## Searching crystals that contain chlorine for a chosen minimum direct gap

The question was which of 10 crystals that contain chlorine had a minimum direct gap of 4.239 eV, within 0.100 eV. We calculated the minimum direct gap one candidate at a time, with LDA in Elk. We did not relax the structures in these runs. That had been done beforehand with PBE+D3(BJ). The mean atomic mass of every candidate was already known and was listed as follows.

```
candidate   structure  mean atomic mass (u)
ZnCl2        P4_2/nmc                 45.43
MgCl2       CdI2 type                 31.74
CdHgCl4          C2/m                 75.80
CdCl2            R-3m                 61.10
Al2Se2BrCl       Pmm2                 54.54
MgCl2            R-3m                 31.74
BeCl2       CdI2 type                 26.64
ZrNCl            R-3m                 46.89
CaCdCl4          P2/m                 49.05
AlCl3            C2/m                 33.33
```

Earlier work on crystals that contain chlorine had shown that a higher mean atomic mass mostly meant a smaller minimum direct gap, so we chose accordingly. We picked MgCl2 (CdI2 type) to start with, and it came out at 5.179 eV. With the result above the target, we chose ZnCl2, which had a higher mean atomic mass at 45.43 u, and got 3.465 eV. The value was too low. Next came AlCl3, a crystal with a lower mean atomic mass (33.33 u), and it gave 4.954 eV. So this is where the search ended. From the results so far and the rule we followed, the crystal we wanted should have had a mean atomic mass between 33.33 u and 45.43 u, but none of the untried candidates fell in that range. The closest we got was AlCl3, at 4.954 eV, and that was after three runs.